Task: among 12 crystals that contain tin, find one whose minimum direct gap is 1.993 eV, within 0.040 eV. The minimum direct gap comes from optB88-vdW calculations in VASP, done one at a time. The crystal structures were relaxed beforehand with PBE+D3(BJ). The candidates and their known mean atomic masses are as follows.

```
candidate,structure,mean atomic mass (u)
SnSeS,Pmn2_1,76.58
MgSnO2,P4mm,43.75
Sn2SeS3,P3m1,68.76
SnS2,Fd-3m,60.94
SnSeS,P2/m,76.58
SnSeS,P3m1,76.58
PtSnSeS3,P3m1,81.49
PtSn2S6,P-3m1,69.43
SnS2,CdI2 type,60.94
SnO,Pmn2_1,67.35
ZnSnO2,P4mm,54.02
SnS2,I-42d,60.94
```

In crystals that contain tin, as earlier results show, the minimum direct gap mostly falls as the mean atomic mass rises: a higher mean atomic mass goes with a smaller minimum direct gap. This guides the search.

First comes ZnSnO2, with a minimum direct gap of 1.872 eV.

The result is below the target. A crystal with a lower mean atomic mass is next, MgSnO2 at 43.75 u, and it gives 2.002 eV.

This is the crystal the search was aiming for.